Searching crystals that contain hafnium for a target formation energy

This page records a search among 9 crystals that contain hafnium for a formation energy of -0.70 eV/atom, with a tolerance of 0.05 eV/atom. Each candidate is calculated in turn with rev-vdW-DF2 in VASP 6.6.1. For every candidate, the mean atomic mass is known in advance and is listed below.

```
candidate    structure  mean atomic mass (u)
HfW3Te2Se6       P-6m2                121.59
HfPbSeC           P3m1                119.17
ZrHfSeS3          P3m1                 74.14
Hf3NbTe6Se2       P3m1                129.33
HfPtTeSe3           Pm                123.01
ZrHfTeSeS2          Pm                 90.07
HfReTe4           P3m1                145.85
ZrHfTe2Se2        P2/m                113.81
Hf2MoTe3S3          Cm                103.55
```

In earlier work on crystals that contain hafnium, the formation energy has generally been higher where the mean atomic mass is higher, so we pick candidates with that in mind.

1. The first candidate is ZrHfSeS3, and its formation energy comes out as -1.63 eV/atom.
2. The value falls short of the target, which points to a higher mean atomic mass. The next candidate is ZrHfTe2Se2, with 113.81 u, giving -1.09 eV/atom.
3. From a straight line through the last two results, the mean atomic mass we want is about 142.46 u. The nearest remaining candidate is HfReTe4 (145.85 u), giving -0.22 eV/atom.
4. The linear estimate from the last two results is a mean atomic mass of about 128.17 u. The closest remaining candidate is Hf3NbTe6Se2, at 129.33 u, which gives -0.71 eV/atom.

The target is reached with Hf3NbTe6Se2, at -0.71 eV/atom. The search took four runs.